# The biaxial strain in the (0001) plane that gives AlInCO (P3m1) a chosen in-plane stress

Runs with PBEsol in VASP 6.6.1 determine the biaxial strain in the (0001) plane at which AlInCO (P3m1) has an in-plane stress of 2.55 GPa, within 0.60 GPa. Runs are possible at -2.4, -1.2, +1.2 and +2.4 % only.

A first run at -2.4 % returns -6.49 GPa. The value so far is too low. Since more stretching needs more tensile stress, the search moves to -1.2 %, which gives -3.06 GPa. By a linear estimate from the last two runs, the target lies at about +0.8 %. At the nearest setting, +1.2 %, the result is 2.67 GPa. The value falls within the tolerance of the target, which ends the search.